The question was which of these 9 films that contain potassium has a work function of 4.1 eV, give or take 0.1 eV. I ran the candidates one by one with PBE in VASP.

The table lists the mean nearest-neighbour distance of every candidate. These values come from earlier calculations.

```
candidate     crystal structure                     film  mean nearest-neighbour distance (Å)
KFe2As2(101)             I4/mmm                    7.2 Å                               2.5203
KNi2S2(101)              I4/mmm                    7.3 Å                               2.3933
KNiS2(001)                 C2/c                    7.6 Å                               2.3626
KSb(010)                 P2_1/c                   17.7 Å                               3.2145
CsK3(111)                     –  12 Å, Cs at the surface                               4.5427
KLaAl8(010)                C2/m                    8.9 Å                               2.8053
KMnP(100)                P4/nmm                    9.5 Å                               2.5873
KTl2Bi(110)             Heusler                    8.6 Å                               3.4678
KAg3Se2(100)               C2/m                   22.6 Å                               2.7886
```

The choice follows a trend seen for films that contain potassium: where the mean nearest-neighbour distance is larger, the work function is mostly smaller. First up was KMnP(100). The result was 2.9 eV. Too low. Next was KNiS2(001), with a smaller mean nearest-neighbour distance of 2.3626 Å. The result was 4.9 eV. From the last two results, a linear estimate suggests a mean nearest-neighbour distance of about 2.4525 Å. So I ran KNi2S2(101), whose mean nearest-neighbour distance of 2.3933 Å is closest. That gave 4.2 eV. This one fits, so I stopped here.